**Which share of Rb replaced by Cs gives RbBr (rock salt) the wanted density**

The question was at which share of Rb replaced by Cs the density of RbBr (rock salt) reached 3.60 g/cm³, within 0.02 g/cm³. We answered it with PBEsol calculations in VASP. Runs were possible only at 0, 25, 50, 75 and 100 %.

We started at 25 %. The result was 3.50 g/cm³. That was too low. One run did not show which way to go, so we tried 0 %. It gave 3.42 g/cm³. Fitting a straight line to the last two points gave about 56 %. At 50 %, the nearest available setting, the value was 3.59 g/cm³. This lay within the tolerance of the target, so we stopped.